A Debye temperature of 257.7 K, within 20.0 K, is sought among 12 crystals of space group C2. For this purpose, the candidates are calculated individually with the unnamed code at the r2SCAN level. Values of volume per atom from earlier calculations are given below for all candidates.

```
candidate	volume per atom (Å³)
ScAlSi2O7	10.4
In2Ag2SeS3	25.4
In2Cu2SeS3	22.0
ScGaSi2O7	10.8
Mg2ZnCd2HgTe6	33.6
MgGa2Te2Se2	29.1
Si5Ge6Sn	22.4
Ga6Sb2AsP3	23.3
Zn3SiGe2P6	19.5
Ga4Cu2P2SeS3	19.7
In2Cu2Se3S	23.7
ScInSi2O7	11.8
```

Earlier results for crystals of space group C2 show that those with a larger volume per atom mostly have a lower Debye temperature. This was used to guide the choice of candidates.

The search is started with Ga6Sb2AsP3, which gives 353.9 K. A crystal with a larger volume per atom is required because the result lies above the target. In2Ag2SeS3, with a volume per atom of 25.4 Å³, is calculated next and gives 193.6 K. The straight line through the latest two results reaches the target near a volume per atom of 24.6 Å³. In2Cu2Se3S, whose volume per atom of 23.7 Å³ is the closest of the remaining candidates, is calculated next and gives 245.3 K. This crystal is thus the one sought, and no further candidates were calculated. In total, three runs were made.